Calculations with PBEsol in VASP 6.6.1 are used to find at which biaxial strain in the (001) plane the volume per atom of Ga4BiAs3 (Pmm2) comes to 24.897 Å³, within 0.040 Å³. Runs could be performed at -1.5, -0.75, 0, +0.75 and +1.5 % and at no other settings.

To begin with, a run at −0.75 % gives 24.498 Å³.

Here the value was too low, and stretching a crystal usually gives it more volume. The next setting chosen on that basis was 0 %, giving 24.696 Å³.

The last two runs, joined by a straight line, point to about +0.76 %. The closest available setting, +0.75 %, gives 24.890 Å³.

The result falls within the tolerance, which concluded the search.